The question here is at which biaxial strain in the (001) plane the volume per atom of ZrTiSi2 (Pmc2_1) reaches 16.5 Å³, within 0.1 Å³. We answer it with PBEsol calculations in VASP 6.6.1. You can choose from -2.4, -1.2, 0, +1.2 and +2.4 %. Other settings cannot be run.

To begin, we calculate at 0 %. The result is 16.0 Å³. Running +1.2 % next gives 16.2 Å³. This setting was chosen because the value was too low and stretching a crystal usually gives it more volume.

Going by a straight line through the two latest results, the target should be at roughly +3.0 %. So we take +2.4 %, the nearest available, and obtain 16.5 Å³. This meets the target within the tolerance. The search took three runs in total.